Finding the biaxial strain in its plane at which SnSb2Te2S2 (single layer) reaches a given mean nearest-neighbour distance

The problem is to find the biaxial strain in its plane at which the mean nearest-neighbour distance of SnSb2Te2S2 (single layer) reaches 2.851 Å, within 0.001 Å. Calculations with PBEsol in VASP 6.6.1 are used to answer it. The search is restricted to the settings at which runs can be performed, namely -1, -0.5, 0, +0.5 and +1 %.

Starting at 0 %, we obtain 2.858 Å.

We know from physics that stretching a crystal usually moves its atoms apart. With the present value too high, the appropriate next setting is -0.5 %, and the calculation there gives 2.854 Å.

From a linear estimate based on the last two runs, the target should be reached at about -0.88 %. The run at -1 %, the nearest possible setting, gives 2.849 Å.

We conclude that the target of 2.851 Å cannot be met with the available settings. It falls between the results for -1 % and -0.5 %, neighbours in the list, and both miss the tolerance. The closest result, 2.849 Å, belongs to -1 %. A linear fit between the two points reaches the target at about -0.80 %.